## On the biaxial strain in the (001) plane required for a prescribed in-plane stress of Zn3Hg2Te5 (I-4m2)

For Zn3Hg2Te5 (I-4m2), the biaxial strain in the (001) plane is sought that yields an in-plane stress of -1.57 GPa, with a tolerance of 0.10 GPa. Answers are obtained from rev-vdW-DF2 calculations carried out with VASP 6.6.1. Runs could be performed exclusively at -3, -1.5, +1.5 and +3 %, and no intermediate settings were considered.

We begin at +1.5 %, which gives 0.66 GPa.

The current value is too high. As more stretching needs more tensile stress, the appropriate next setting is -1.5 %, for which the calculation returned -0.74 GPa.

A straight line through the last two runs reaches the target at approximately -3.3 %. The nearest available setting, -3 %, gives -1.56 GPa.

This value lies within the tolerance, and the search therefore ends after three runs.

A summary of all runs, arranged in the order in which they were made, is provided below.

```
strain (%)  in-plane stress (GPa)
1.5                          0.66
-1.5                        -0.74
-3                          -1.56
```